## Finding a suitable band gap among crystals that contain aluminium

The aim is to find, among 9 crystals that contain aluminium, a crystal whose band gap is 3.50 eV to within 0.10 eV. Candidates were calculated one after another using optB88-vdW in SIESTA 5.4.2.

The table below gives, for each candidate, the volume per atom obtained in earlier calculations.

```
candidate     structure  volume per atom (Å³)
AlAgW2O8           P2/c                 11.80
Al2GaSb2As         P3m1                 28.57
Al2CuIr         Heusler                 13.74
NbAlPb2O6         Fm-3m                 12.41
TiNbAl6            Cmmm                 16.25
AlN         zinc blende                 10.75
Sc4AlN5            I4/m                 10.98
LaAlO3           I4/mcm                 11.18
AlGa2Sb2As         Imm2                 28.20
```

Earlier results for crystals that contain aluminium show that those with a larger volume per atom mostly have a smaller band gap. This tendency guides the choice of the next candidate.

1. The value obtained for NbAlPb2O6, the starting candidate, is 2.60 eV.
2. To raise the result, a candidate with a smaller volume per atom is needed. AlN, at 10.75 Å³, gives 3.47 eV.

This crystal meets the target within the tolerance and is the one sought.